**Tuning the net spin moment per atom of NbCrMo2N4 (P2/m) by biaxial strain in the (100) plane**

For NbCrMo2N4 (P2/m), the biaxial strain in the (100) plane is adjusted until the net spin moment per atom comes to 0.04 μB, within 0.01 μB. The net spin moment per atom is calculated with PBE in VASP 6.6.1. Runs are available only at -1.5, 0, +1.5 and +3 %.

Run one is at 0 % and gives 0.08 μB. The result is too high. To learn the direction, a second run is made at -1.5 %. It gives 0.05 μB. No further runs are needed. The tolerance is met.